## Finding the strain along [0001] under uniaxial stress that gives Co5Pd3 (P-6m2) a set volume per atom

Target: a volume per atom of 12.664 Å³ for Co5Pd3 (P-6m2), within 0.004 Å³. Calculations with MEAM in LAMMPS search over strain along [0001] under uniaxial stress. The search is limited to runs at -0.5, 0, +0.5 and +1 %.

Starting at 0 % gives 12.607 Å³. Because stretching a crystal usually gives it more volume, a value that is too low points to +1 %. That setting gives 12.664 Å³. The result lies within tolerance, and the search is complete after two runs.